### Search over the biaxial strain in the (001) plane for a desired strain normal to the plane of W3MoSe8 (Imm2)

For W3MoSe8 (Imm2), the aim is a strain normal to the plane of 0.136 % within 0.030 %. The biaxial strain in the (001) plane is varied, and each setting is calculated with PBE+D3(BJ) in VASP. The calculations are restricted to the following settings: -1, -0.5, +0.5 and +1 %.

We begin at +0.5 %, which yields -0.127 %. With the value too low, the choice of the next setting follows from the fact that a crystal that is stretched in a plane usually gets thinner across it. Accordingly, -1 % is tried next, and it yields 0.267 %. Based on a linear estimate through the last two runs, the target should lie at about -0.50 %. At -0.5 %, the nearest available setting, the result is 0.131 %. This is within the tolerance, and the search ends with three runs in total.